**Matching a target transverse speed of sound across crystals of two elements**

The goal is a transverse speed of sound of 1.44 km/s, within 0.08 km/s, among 10 crystals of two elements. We calculate candidates one by one with PET-OMAD-S in UPET 0.3.1. The following table gives the mean nearest-neighbour distance of the candidates, taken from earlier calculations.

| candidate | structure | mean nearest-neighbour distance (Å) |
|---|---|---|
| ZrO2 | Pnma | 1.99 |
| AuRh3 | Cmmm | 2.72 |
| TiAs | NiAs type | 2.58 |
| Au3Pt5 | I4/mmm | 2.80 |
| SiPb2 | Imm2 | 2.73 |
| Ta2Nb | CdI2 type | 2.80 |
| PdSi4 | Ccce | 2.44 |
| Ti2W3 | C2/m | 2.69 |
| ScP | rock salt | 2.62 |
| Si3Sn | R3m | 2.43 |

For crystals of two elements, earlier results link a larger mean nearest-neighbour distance to a lower transverse speed of sound in most cases, and we pick candidates accordingly.

We begin with AuRh3 and obtain a transverse speed of sound of 2.78 km/s.

Since the value is too high, we try Au3Pt5, which has a larger mean nearest-neighbour distance (2.80 Å). It gives 1.37 km/s.

So this crystal is the one we look for, found after two runs.